The task is to find, among 13 crystals of space group I4_1/amd, one with a band gap of 1.862 eV within 0.200 eV. The band gap is calculated with PBE in Quantum ESPRESSO 7.5, candidate by candidate.

The mean nearest-neighbour distance of each candidate is known from earlier calculations:

| candidate | mean nearest-neighbour distance (Å) |
|---|---|
| YVO4 | 1.82 |
| YInN2 | 2.32 |
| Sn | 3.07 |
| TlReS4 | 2.36 |
| ZrO2 | 2.08 |
| YTaO4 | 1.93 |
| FeB | 1.97 |
| ZrSiO4 | 1.72 |
| LiInO2 | 2.19 |
| CaSi2 | 2.57 |
| ZrHfN2 | 2.26 |
| NiCu | 2.51 |
| ScAsO4 | 1.80 |

In earlier results for crystals of space group I4_1/amd, the band gap is mostly smaller where the mean nearest-neighbour distance is larger. This is used to pick candidates.

Run 1, ZrO2: 3.910 eV.

Above target. The next candidate, NiCu, has a larger mean nearest-neighbour distance of 2.51 Å and gives 0.000 eV.

The last two results, joined by a straight line, point to a mean nearest-neighbour distance near 2.31 Å. Among those left, YInN2 at 2.32 Å is closest, and it gives 1.135 eV.

A linear estimate from the last two results places the target near a mean nearest-neighbour distance of 2.20 Å. The closest remaining candidate is LiInO2, at 2.19 Å, which gives 1.830 eV.

With the target, 1.862 eV, met, this is the crystal sought. The search ends after four runs.